In this example we have 9 crystals that contain hafnium and want to find one whose transverse speed of sound is 2.19 km/s, within 0.10 km/s. The transverse speed of sound is calculated for one candidate at a time, using PET-OMAD-S in UPET 0.3.1. Before calculating anything, we collect the known mean atomic mass of every candidate in a table.

```
candidate     structure  mean atomic mass (u)
HfTa2CN2           P3m1                    97
Hf2AlGa            Cmmm                   113
Hf3NbB8          P6/mmm                    60
HfS2              Fd-3m                    81
Zr3Hf3Al6C10       P3m1                    50
ZrHfTiN3           I4mm                    60
HfTiB4             Immm                    45
Hf3MoN4           P-6m2                    86
HfSe2            P2_1/c                   112
```

To choose among the candidates, we rely on earlier results for crystals that contain hafnium. In those, a higher mean atomic mass has mostly been accompanied by a lower transverse speed of sound.

A first calculation for Hf3MoN4 gives 3.16 km/s.

This is too high, so we next try a crystal with a higher mean atomic mass: HfSe2, whose mean atomic mass is 112 u. It gives 2.15 km/s.

With this result we have found the crystal we were after, and no further calculations are needed. In total, the search for 2.19 km/s took two runs.